The strain along [0001] under uniaxial stress at which the volume per atom of In6SbAs3P2 (P31m) equals 27.987 Å³, to within 0.020 Å³, is found by calculations in the unnamed plane-wave code with PBEsol. Runs can be carried out at -3, -2, -1 and 0 % and at no other setting.

First run: 0 %, result 28.149 Å³.

With the value too high, the next setting is chosen on the side indicated by physics: stretching a crystal usually gives it more volume. This gives -1 %, with the result 27.994 Å³. The result lies within the tolerance, and the search stops here, after two runs.